To find a crystal with a volume per atom of 21.08 Å³, within 0.50 Å³, among 9 crystals that contain gallium, we calculate the volume per atom of the candidates one by one, with PET-OMAD-S in UPET 0.3.1. The following table shows the mean atomic mass, which is known for every candidate.

```
candidate          mean atomic mass (u)
GaInAsP (P-4m2)                   72.61
LiGaS2 (R3m)                      35.20
Sc3GaIn2N6 (R3)                   43.19
Al2GaSb2P (P3m1)                  66.36
GaP (P4_2/mnm)                    50.35
YAlGaN3 (P1)                      37.94
YAl2Ga3N6 (P-4m2)                 36.34
YGa (Cmcm)                        79.31
Al2GaInBN5 (R3m)                  31.94
```

In earlier results for crystals that contain gallium, the mean atomic mass and the volume per atom mostly rise together: a higher mean atomic mass tends to come with a larger volume per atom. This informs which candidate we take. The search begins with LiGaS2, whose volume per atom turns out to be 19.64 Å³. Too low. The next candidate, YAlGaN3, has a higher mean atomic mass of 37.94 u and gives 12.72 Å³. With YAlGaN3, the value went the wrong way despite the rule of thumb. Evidently the mean atomic mass is not the only factor, and the search goes on. We are below the target, so we move to a higher mean atomic mass and take Al2GaSb2P (66.36 u). The result is 25.75 Å³. We are above the target, so we move to a lower mean atomic mass and take GaP (50.35 u). The result is 21.18 Å³. This is the crystal we were looking for, and the search ends here.